# Finding the biaxial strain in its plane that gives Mo2SeS3 (single layer) a target minimum direct gap

Using VASP at the PBEsol level, we search for the biaxial strain in its plane that brings the minimum direct gap of Mo2SeS3 (single layer) to 1.685 eV within 0.007 eV. Runs are available at -1, -0.5, 0, +0.5 and +1 % and at no intermediate values.

We start at -1 % and obtain 1.762 eV. An initial calculation at the limit of the range gave a value above the target. Only settings in one direction are therefore left, and 0 % follows with 1.728 eV. A straight line through the last two runs reaches the target near +1.26 %. The nearest available setting, +1 %, gives 1.629 eV. Linear estimation from the last two points suggests about +0.43 %, so +0.5 % is run next, yielding 1.681 eV. The result agrees with the target of 1.685 eV within the tolerance, and the search is complete.